The isotropic strain at which SiC (zinc blende) attains a given volume per atom

For SiC (zinc blende), the aim is a volume per atom of 10.50 Å³, within 0.01 Å³, by adjusting the isotropic strain. Each run is calculated with PBE in the unnamed plane-wave code. Calculations are available only at -0.29, 0, +0.55 and +0.62 %.

At +0.55 %, the first run yields 10.68 Å³.

The value so far is too high. Since a stretched lattice has more volume per atom, the next setting is −0.29 %, which gives 10.41 Å³.

By a linear estimate from the last two runs, the target lies at about −0.010 %. The nearest setting, 0 %, yields 10.50 Å³.

The result meets the target of 10.50 Å³ within the tolerance, so the search stops here.

All runs are collected in the table below, in chronological order.

\begin{tabular}{lr}
\hline
strain (\%) & volume per atom (Å³) \\
\hline
0.55 & 10.68 \\
-0.29 & 10.41 \\
0 & 10.50 \\
\hline
\end{tabular}